At which biaxial strain in the (0001) plane does the band gap of Pt2SnS6 (P-3m1) come to 0.239 eV, within 0.010 eV? Calculations with PBE+D3(BJ), carried out in VASP, are used to answer this. A run may be performed at each of the settings -2, -1, 0, +1 and +2 %, but at no other setting.

A first run is made at 0 %. It gives 0.293 eV. This value is too high. Since a single run does not show in which direction to move, a second run is made at +1 %. It gives 0.239 eV. This result is acceptable within the tolerance, which ends the search.